For SiO2 (rutile), we look for the share of Si replaced by Se that brings the lattice parameter c to 2.6924 Å, within 0.0060 Å. Each setting is calculated with HSE06, using the unnamed plane-wave code. Possible runs are restricted to the settings 0, 6.25, 12.5 and 25 %.

Run 1 is at 12.5 %. It gives 2.7201 Å. The value is above the target. With a single point the direction is not yet known, so we try 6.25 % next and get 2.6936 Å. With this, the target 2.6924 Å is met within the tolerance. The search is complete.